For WSiGe (I4mm), the biaxial strain in the (100) plane is varied until the volume per atom comes within 0.020 Å³ of 14.297 Å³. All runs use PBEsol in VASP 6.6.1. Runs are available only at 0, +0.75, +1.5 and +2.25 %.

The search starts at 0 %. The result there is 14.142 Å³. The value so far is too low. It is known that stretching a crystal usually gives it more volume. The next setting is therefore +1.5 %. It gives 14.448 Å³.

A straight line through the last two runs reaches the target at about +0.76 %. The nearest available setting is +0.75 %. It gives 14.296 Å³. The result of 14.296 Å³ at +0.75 % meets the target of 14.297 Å³. In total the search needed three runs.